## Crystals that contain aluminium: search by band gap

Target: band gap = 0.4 eV ± 0.1 eV. Candidates: 10 crystals that contain aluminium. Method: r2SCAN in GPAW, one candidate per run. Before the calculations reported here, each structure was relaxed using PBEsol.

The mean atomic mass of each candidate is already known and is listed below.

```
candidate,structure,mean atomic mass (u)
Al3Sb3As4P2,Cm,67.32
AlGa2As3,Cc,65.20
BaAlGeH,P3m1,59.49
YAl4BN6,P3m1,24.31
ScAlIn2,P4/mmm,75.39
Al2GaAsP2,Cm,43.43
AlAgTe2,P3m1,97.51
Al4In2As5P,Cm,61.93
AlH3,Pnnm,7.50
AlAg,Cmmm,67.43
```

For crystals that contain aluminium, earlier results indicate that the band gap is mostly smaller where the mean atomic mass is higher. The search uses this as a guide.

The first run, on AlAg, yields 0.0 eV. The value is below the target, which calls for a lower mean atomic mass. BaAlGeH, at 59.49 u, gives 1.0 eV. From a straight line through the two latest results, the mean atomic mass sought is about 64.25 u, so AlGa2As3, whose mean atomic mass of 65.20 u is nearest among those remaining, is calculated next. It gives 1.6 eV. The result for AlGa2As3 runs counter to the expected trend and moves away from the target, which shows that more than the mean atomic mass is involved. Further candidates are calculated. Since the value lies above the target, Al3Sb3As4P2 is chosen for its higher mean atomic mass of 67.32 u. It yields 0.4 eV. The tolerance is met, and this crystal is the one looked for. The search took four runs.